**Tuning the volume per atom of Zr3Ti2O10 (I4/mmm) by pressure**

We seek the pressure that brings the volume per atom of Zr3Ti2O10 (I4/mmm) to 10.672 Å³. The tolerance is 0.010 Å³. Calculations use MACE-MPA-0 in MACE. Calculations are available only at 0, 1.5, 3 and 4.5 GPa.

The search begins at 3 GPa, with a result of 10.539 Å³.

The value so far is too low. Since pressure lowers the volume per atom, the next run uses 1.5 GPa. It gives 10.604 Å³.

Drawing a straight line through the last two results points to about −0.1 GPa. At the nearest setting, 0 GPa, the result is 10.671 Å³.

The result lies within the tolerance. The search ends after three runs.